### Tuning BiSbTe3 (single layer) to a wanted mean nearest-neighbour distance by varying the biaxial strain in its plane

At what biaxial strain in its plane does BiSbTe3 (single layer) reach a mean nearest-neighbour distance of 3.053 Å, to within 0.001 Å? Calculations with MACE-MPA-0+D3(BJ) in MACE 0.3.16 can settle this. You can't pick an arbitrary value here. Runs are possible only at -1, -0.5, 0, +0.5 and +1 %.

The run at 0 % is the starting point, and it yields 3.050 Å. The value so far is too low. Since stretching a crystal usually moves its atoms apart, the next setting to try is +1 %, and that gives 3.057 Å. From the last two results, a straight line hits the target at roughly +0.43 %. The nearest setting, +0.5 %, gives 3.053 Å. The run at +0.5 % gives 3.053 Å, which meets the target of 3.053 Å. In all, that was three runs.